Search over biaxial strain in the (0001) plane for a target density in ZnS (P6_3mc)

The target is a density of 4.061 g/cm³ for ZnS (P6_3mc), within 0.009 g/cm³. To find the biaxial strain in the (0001) plane that gives it, runs with PET-MAD-S 1.6 in UPET 0.3.1 were made. Only the following settings are available for the runs: -0.8, 0, +0.8 and +1.6 %.

A first run at 0 % results in 4.132 g/cm³. Because stretching a crystal usually lowers its density, a value that is too high calls for a move toward +0.8 %. The run there gives 4.087 g/cm³. A straight line through the last two runs reaches the target at about +1.26 %. The nearest available setting is +1.6 %, which gives 4.042 g/cm³. The search ends without a match. Between +0.8 % and +1.6 %, which are neighbours among the available settings, the target of 4.061 g/cm³ is bracketed, yet both results miss the tolerance. The nearer one belongs to +1.6 % (4.042 g/cm³), and linear interpolation puts the target at about +1.26 %.